Calculations with PBEsol in Elk are run on one candidate at a time to find which of 9 crystals that contain tin has a Fermi velocity of 4.45 ×10⁵ m/s, within 0.20 ×10⁵ m/s. The geometries come from an earlier relaxation with r2SCAN and were kept as they were for the present calculations. The table below gives the mean atomic mass of each candidate, which was already known before the search began.

| candidate | structure | mean atomic mass (u) |
|---|---|---|
| AgAuSn | R3m | 141 |
| Cu2AgSn | P-6m2 | 88 |
| TaSn2B | P3m1 | 107 |
| GeSn | NiAs type | 96 |
| Cu2AuSn | P-6m2 | 111 |
| InAgSn | R3m | 114 |
| Ni2CuSn | F-43m | 75 |
| CdSnS2 | P4/mmm | 74 |
| AuSn | NiAs type | 158 |

Since earlier results for crystals that contain tin show that those with a higher mean atomic mass mostly also have a higher Fermi velocity, the mean atomic mass served as a guide in choosing the next candidate.

The search begins with TaSn2B, and the calculation gives 3.12 ×10⁵ m/s.

To bring the value up, the search turns to InAgSn, which has a higher mean atomic mass of 114 u. Its result is 10.34 ×10⁵ m/s.

Drawing a straight line through the two most recent results places the target near a mean atomic mass of 108 u. The nearest remaining candidate is Cu2AuSn (111 u), which yields 9.33 ×10⁵ m/s.

For this search, the expected mean atomic mass lay between 107 u and 111 u, as indicated by the results so far and by the rule used to choose candidates. Since no untried candidate has a mean atomic mass in that window, the search was ended there. The closest value came from TaSn2B, at 3.12 ×10⁵ m/s.